We want to find, among 13 gallium vacancies, a crystal with a defect formation energy of 3.48 eV, allowing 0.30 eV either way. The defect formation energy is calculated for one candidate after another with SevenNet-l3i5 in SevenNet 0.13.0.

Before we start, it helps to look at the outward shift of the neighbours of each candidate, which is known from earlier calculations.

| candidate | crystal structure | defect | mean outward shift of neighbours (Å) |
|---|---|---|---|
| Ga3AlN4 | P3m1 | Ga vacancy (site 2 of 3), cell of 31 atoms | 0.2 |
| AlGaIn2N4 | Pm | Ga vacancy, cell of 31 atoms | 0.3 |
| NbGaC2 | P6_3mc | Ga vacancy, cell of 31 atoms | 0.0 |
| Na2AlGaO4 | Pc | Ga vacancy, cell of 31 atoms | 0.2 |
| Ga3InSb2As2 | Amm2 | Ga vacancy (site 1 of 2), cell of 31 atoms | −0.2 |
| GaIn2N3 | Imm2 | Ga vacancy, cell of 29 atoms | 0.3 |
| Al2Ga5As5P2 | R3m | Ga vacancy (site 5 of 5), cell of 41 atoms | −0.1 |
| GaSe | – | Ga vacancy, sheet, cell of 35 atoms | −0.6 |
| AlGa5Se6 | – | Ga vacancy (site 3 of 3), sheet, cell of 35 atoms | −0.7 |
| MgGa2O4 | Imma | Ga vacancy (4-fold site), cell of 27 atoms | 0.2 |
| GaAs | zinc blende | Ga vacancy, cell of 31 atoms | −0.2 |
| Al3Ga2As5 | R3m | Ga vacancy (site 1 of 2), cell of 29 atoms | −0.2 |
| AlGa2N3 | P6_3mc | Ga vacancy (site 2 of 2), cell of 35 atoms | 0.2 |

A useful pattern from earlier results: among gallium vacancies, a larger outward shift of the neighbours mostly comes with a higher defect formation energy. We will use this as a guide.

1. Starting with the Ga vacancy in Ga3InSb2As2, we get a defect formation energy of 1.34 eV.
2. We are below the target, so we go to the Ga vacancy in NbGaC2, whose outward shift of the neighbours of 0.0 Å is larger. This gives 3.60 eV.

We are now close enough to the target of 3.48 eV, and this crystal is the one we wanted.